At which uniaxial strain along y does the volume per atom of TaC (rock salt) reach 11.17 Å³, within 0.02 Å³? r2SCAN calculations in the unnamed code are used to find out. Calculations are available only at -2.99, -0.3, 0, +0.54 and +1.67 %.

A first calculation at 0 % returns 11.11 Å³.
The value so far is too low. Since stretching a crystal usually gives it more volume, the next run uses +0.54 %, which gives 11.17 Å³.
That matches the target of 11.17 Å³ within the tolerance, and the search stops here.